Setting the volume per atom of Cd4HgTe5 (I-4) through the biaxial strain in the (001) plane

For Cd4HgTe5 (I-4), the biaxial strain in the (001) plane is sought at which the volume per atom equals 34.067 Å³ within a tolerance of 0.050 Å³. The calculations use PBEsol in the unnamed code. At settings other than -1, 0, +1 and +2 %, no runs could be done.

The search begins at +1 %, where the result is 34.426 Å³. The current result is too high, and stretching a crystal usually gives it more volume. This fixes the side on which the next setting is chosen. At 0 % the calculation gives 34.216 Å³. A linear estimate from the last two results places the target near -0.7 %. The run is made at -1 %, the closest available setting, and yields 33.986 Å³. The settings -1 % and 0 % are adjacent, and the target of 34.067 Å³ lies between their results, but neither result falls within the tolerance. The closer of the two is -1 %, with 33.986 Å³. Linear interpolation between them reaches the target at about -0.6 %.